Which of 15 films with (010) faces has an ionisation energy of 5.01 eV, within 0.06 eV? The ionisation energy is calculated with PBE in GPAW 26.7.0, one candidate at a time. For each candidate, previous calculations provide the band gap, as shown below.

| candidate | crystal structure | film | band gap (eV) |
|---|---|---|---|
| LiInSe2(010) | Pna2_1 | 8.6 Å | 1.84 |
| ZnCd2Se2S(010) | Cm | 6.3 Å | 1.66 |
| Si3GeSn2(010) | Cm | 8.2 Å, H-capped | 0.93 |
| AlIn2As3(010) | Cc | 12.8 Å | 0.85 |
| Ge2TeS(010) | Cm | 8.1 Å | 0.94 |
| ZnCd2SeS2(010) | Imm2 | 6.2 Å | 1.52 |
| Si2SeC2O7(010) | – | 8 Å, Se at the surface | 2.32 |
| CsRbLu2Se4(010) | C2/m | 6.3 Å | 1.46 |
| B2AsN(010) | C2/m | 5.2 Å | 0.27 |
| CoP2(010) | P2_1/c | 5.5 Å | 0.37 |
| LiAg3Br4(010) | C2/m | 6.1 Å | 1.37 |
| Al3Ga2Sb5(010) | Cm | 4.4 Å | 1.24 |
| ZrSiN2O(010) | Cc | 11.5 Å | 2.57 |
| Mg2CdHgTe4(010) | Cm | 9.3 Å | 1.60 |
| Pb3TeSeS(010) | Imm2 | 6.3 Å | 1.26 |

Among films with (010) faces, a larger band gap has in earlier results mostly gone with a higher ionisation energy. The search makes use of this. First, Ge2TeS(010) is calculated, giving 4.94 eV. This is too low, so a crystal with a larger band gap is taken next: Al3Ga2Sb5(010), whose band gap is 1.24 eV. It gives 5.02 eV. This crystal is the one sought, and the search ends here.